### Finding the pressure that gives Cu3SbS4 (I-42m) a set lattice parameter a

PET-MAD-S 1.6 calculations in UPET 0.3.1 are used to find the pressure at which Cu3SbS4 (I-42m) has a lattice parameter a of 5.2230 Å, to within 0.0100 Å. The available settings are 0, 4, 8 and 12 GPa, and no runs can be made at other values.

First run at 0 GPa: 5.3735 Å.

The last result is too high, and pressure usually shortens the lattice parameters. The next run therefore uses 4 GPa and gives 5.2914 Å.

Drawing a straight line through the last two results gives about 7.3 GPa. 8 GPa is the nearest setting and yields 5.2246 Å.

This is within the tolerance, so the search ends.